The task is to find the biaxial strain in the (0001) plane at which Zn3Cd5Se7S (R3m) has a volume per atom of 24.79 Å³, within 0.06 Å³, using PBEsol calculations in Quantum ESPRESSO. The calculations can only be run at a fixed set of settings: -3.6, -2.4, -1.2 and 0 %.

A first calculation is made at -3.6 %. It returns 24.39 Å³. It is well established that stretching a crystal usually gives it more volume. Given that the current value is too low, -1.2 % is the natural next choice, and it yields 25.15 Å³. By a linear estimate from the last two runs, the target lies near -2.3 %. The run at -2.4 %, the nearest setting available, gives 24.78 Å³. That is within the tolerance, so the search ends after three runs.